At which share of As replaced by Sb does the formation energy of AlInAsP (Pmm2) come to -0.3288 eV/atom, within 0.0070 eV/atom? Calculations with PBE in VASP are used to answer this. Runs are possible at 0, 33.3, 66.7 and 100 % only, so the answer has to be one of these settings.

Starting at 0 %, the calculation gives -0.3792 eV/atom. Starting at the edge of the range produced a result that was too low. The search therefore continues on the one remaining side with 66.7 %, for which the calculation gives -0.2717 eV/atom.

From a linear estimate through the last two runs, the target lies near 31 %, so the next run is at 33.3 %, the closest setting available. It gives -0.3249 eV/atom. This is within the tolerance, and the search ends after three runs.